This search looks for the share of I replaced by H at which KI (rock salt) reaches a Young's modulus of 23.2 GPa, within 0.6 GPa. I ran the calculations with PET-OMAD-S in UPET. My runs are restricted to a fixed set of settings, namely 0, 25, 75 and 100 %.

The first run, at 0 %, gave 14.2 GPa. Because the first result was too low at the extreme setting, only one side of the range is left to search. I took 75 % next and obtained 23.6 GPa. The result lies within the tolerance of the target, so no further runs are needed. Interpolating between the runs, exactly 23.2 GPa would be reached at about 71.8 %.